The search covers 13 crystals of four elements and seeks an effective electron mass of 0.560 mₑ, within 0.030 mₑ, using SCAN in VASP for one candidate after another. Earlier calculations give the minimum direct gap of each candidate, as the following table lists.

| candidate | minimum direct gap (eV) |
|---|---|
| SrZrAl2O6 (P4/mmm) | 2.738 |
| BaSrHf2O6 (Fm-3m) | 4.206 |
| BaNbAsO6 (P312) | 2.464 |
| Ca2TaBiO6 (C2/m) | 2.786 |
| KLaHf2O6 (Amm2) | 4.292 |
| LuSc2AlO6 (P-6m2) | 4.047 |
| Y3Al3Ga2N8 (Pm) | 2.296 |
| Li2Be2SbAs (P-6m2) | 1.729 |
| GaIn4AsP4 (Imm2) | 0.800 |
| AlGa2As2P (P3m1) | 1.337 |
| BaCaZr2O6 (Amm2) | 4.238 |
| LaScAl2O6 (P-3m1) | 4.176 |
| AlGaInAs3 (P3m1) | 0.396 |

The search relies on a trend from earlier results for crystals of four elements: where the minimum direct gap is larger, the effective electron mass is mostly larger as well. The search starts with Y3Al3Ga2N8, whose effective electron mass comes out at 0.264 mₑ. The result falls short of the target. The search moves to a larger minimum direct gap and takes Ca2TaBiO6 (2.786 eV), which gives 0.474 mₑ. Since the value lies below the target, the search picks LaScAl2O6, whose minimum direct gap of 4.176 eV is larger. It gives 2.122 mₑ. Too high. A candidate with a smaller minimum direct gap follows, namely LuSc2AlO6 at 4.047 eV, and yields 0.591 mₑ. After four runs, the search stops with no crystal found. The results and the guiding rule give the wanted crystal a minimum direct gap between 2.786 eV and 4.047 eV, yet none of the untried candidates lies there. LuSc2AlO6 comes closest, with 0.591 mₑ.